My goal was a density of states near the Fermi level of 0.55 states/eV per atom for NbN (WC type), within 0.01 states/eV per atom, by adjusting the thickness of a film with (11-20) faces. I did the calculations in the unnamed code at the LDA level. Runs are possible only at 5.8, 8.8, 11.7 and 14.6 Å.

The first calculation was at 11.7 Å. It came out at 0.42 states/eV per atom.

That is too low, and from one run I couldn't tell which way to go, so I tried 8.8 Å next. It gave 0.54 states/eV per atom.

With 0.54 states/eV per atom at 8.8 Å, the target of 0.55 states/eV per atom is met. Altogether that was two runs.